The search covers 12 films with (010) faces, with the aim of finding an ionisation energy of 5.700 eV (tolerance 0.100 eV). Candidates were calculated one after another with HSE06@PBE in GPAW. Prior to these calculations, the crystal structures were relaxed with r2SCAN. The band gap of each candidate, taken from earlier calculations, is listed below.

```
candidate           crystal structure    film  band gap (eV)
Ca2PbO4(010)                     Pbam   4.9 Å          3.141
Ga2InAsP2(010)                     Cm   8.0 Å          1.901
AlIn2Sb3(010)                    Imm2  13.6 Å          1.299
Mg3ZnCd2Te6(010)                   Cm   6.8 Å          2.612
LaTaO4(010)                      P2/c   5.7 Å          6.377
ZnWO4(010)                       P2/c  11.4 Å          4.928
Li3AlGa2Se3S3(010)                 Cm   5.5 Å          2.603
Sr3P4(010)                       Fdd2  12.9 Å          1.581
NaHO(010)                      P2_1/m  11.8 Å          4.268
AlGaS3(010)                        Cc  12.8 Å          3.214
K4HfCS6(010)                     Imm2  17.0 Å          2.719
Cd3Te2Se(010)                    Imm2   6.7 Å          2.186
```

Earlier results for films with (010) faces show that those with a larger band gap mostly have a higher ionisation energy. This trend guided the choice of candidates.

1. The search starts with Cd3Te2Se(010), which gives 5.889 eV.
2. Since the value exceeds the target, Ga2InAsP2(010) was taken next because of its smaller band gap of 1.901 eV. The result is 5.601 eV.

This crystal meets the criterion, and the search stops here.